For AlIn2AsP2 (P3m1), we search for the pressure that yields a density of 4.29 g/cm³ within 0.02 g/cm³, running PET-OMat-S calculations in UPET 0.3.1. Only the settings 0, 1.5, 3 and 6 GPa enter the calculations, so the answer must come from among them.

The first run, at 1.5 GPa, gives 4.39 g/cm³. The current result is too high, and pressure raises the density. The next run therefore uses 0 GPa and yields 4.28 g/cm³. This is within the tolerance of the target value, so the search ends. Between the runs, an interpolation places the exact value of 4.29 g/cm³ at about 0.14 GPa.